### Screening crystals of space group R3 that contain iodine for a specified minimum direct gap

Among 10 crystals of space group R3 that contain iodine, a minimum direct gap of 0.7 eV (tolerance 0.1 eV) is sought. Each candidate is calculated in turn with PBE+D3(BJ) using VASP. Earlier calculations give the formation energy of each candidate:

| candidate | formation energy (eV/atom) |
|---|---|
| Sc2I3Br3 | −1.770 |
| ScSbI6 | −1.130 |
| InSbI6 | −0.741 |
| YSbI6 | −1.212 |
| SnPbI6 | −0.752 |
| TiPbI6 | −0.991 |
| ZrZnI6 | −1.063 |
| SbAsI6 | −0.594 |
| YBiI6 | −1.270 |
| BiSbI6 | −0.728 |

Trend from earlier results, limited to crystals of space group R3 that contain iodine: higher formation energy, mostly smaller minimum direct gap. Candidates are picked accordingly.

For TiPbI6, the first candidate, the minimum direct gap comes out as 0.9 eV. Since the value is above the target, a candidate with a higher formation energy follows: SnPbI6, at −0.752 eV/atom. Result: 0.7 eV. This is the crystal sought, and the search ends.